The question in this part is which of 15 oxygen vacancies has a defect formation energy of 5.0 eV, within 0.1 eV, where the defect formation energy is calculated for one candidate at a time with PBEsol in Quantum ESPRESSO 7.5. Earlier calculations provide the maximum shift of a host atom of all the candidates, and these values are collected in the following table.

\begin{tabular}{lrrr}
\hline
candidate & crystal structure & defect & max. shift of a host atom (Å) \\
\hline
HfTiPb2O6 & P4mm & O vacancy (next to 1 Hf and 1 Ti), cell of 29 atoms & 0.2 \\
SiGeO4 & C222\_1 & O vacancy (site 1 of 2), cell of 23 atoms & 0.5 \\
La5YO9 & Cm & O vacancy (site 9 of 9), cell of 29 atoms & 0.1 \\
Ba3HfTi2O9 & Cmm2 & O vacancy (next to 2 Hf), cell of 29 atoms & 0.1 \\
TiIrO4 & Cmmm & O vacancy (next to 1 Ir and 2 Ti), cell of 23 atoms & 0.5 \\
Li2O & R-3m & O vacancy, +1.6\% biaxial strain in the (111) plane, cell of 23 atoms & 0.1 \\
BaTiO3 & P4mm & O vacancy (next to 2 Ti), −1\% biaxial strain in the (001) plane, cell of 29 atoms & 0.1 \\
ZrTiPb2O6 & P4mm & O vacancy (next to 2 Ti), cell of 29 atoms & 0.3 \\
Ti2SO & Imm2 & O vacancy, cell of 31 atoms & 0.1 \\
SrO & rock salt & O vacancy, cell of 31 atoms & 0.1 \\
Si2GeSnO8 & Cmm2 & O vacancy (next to 1 Ge and 2 Si), cell of 23 atoms & 0.5 \\
Zr3TiO8 & I-42m & O vacancy (4-fold site), cell of 23 atoms & 0.2 \\
Hf2SiGeO8 & I-4 & O vacancy (next to 1 Ge), cell of 23 atoms & 0.3 \\
MgGeO3 & C2/m & O vacancy (next to 1 Ge and 2 Mg), cell of 29 atoms & 0.2 \\
ReW2O9 & Cmmm & O vacancy (site 2 of 4), cell of 23 atoms & 0.4 \\
\hline
\end{tabular}

Previous results for oxygen vacancies reveal a tendency for a larger maximum shift of a host atom to accompany a lower defect formation energy, and the candidates were chosen with this in mind.

The search begins with the O vacancy in TiIrO4, for which the calculation gives 3.8 eV. The value is below the target, so the search moves to a candidate with a smaller maximum shift of a host atom. This is the O vacancy in ReW2O9, whose maximum shift of a host atom is 0.4 Å, and it gives 4.4 eV. The result is too low, which points to a smaller maximum shift of a host atom. The next candidate is therefore the O vacancy in ZrTiPb2O6, with a maximum shift of a host atom of 0.3 Å, and it gives 4.7 eV. As this is too low, a crystal with a smaller maximum shift of a host atom was needed, so the O vacancy in HfTiPb2O6 (maximum shift of a host atom of 0.2 Å) came next and gave 5.0 eV. That is within the tolerance, which identifies this crystal as the one being searched for.